Among 14 crystals of space group Pnma, one with an effective hole mass of 1.9 mₑ, within 0.1 mₑ, is sought. Calculations with PBEsol in VASP are run one candidate at a time. Earlier calculations report the band gap for all candidates. The values are collected in the following table.

```
candidate  band gap (eV)
BaCeO3             2.225
ZnIn2O4            0.670
LiMgP              1.407
KPbBr3             3.251
BaHfS3             1.103
BiBrO              2.632
Y2Se2O             1.578
SrH2               2.857
RbPbBr3            2.681
CsPbBr3            2.752
In2SnO5            0.965
SrGaBO4            3.674
BaF2               7.013
BaI2               3.159
```

For crystals of space group Pnma, earlier results link the band gap and the effective hole mass. A larger band gap mostly means a larger effective hole mass. The choice of candidates follows this rule. For BiBrO, the first candidate, the calculated effective hole mass is 1.1 mₑ. This is under the target. Next is SrGaBO4, with a larger band gap of 3.674 eV. The result is 1.9 mₑ. The result is close enough to the target of 1.9 mₑ. This crystal is the answer, found after two runs.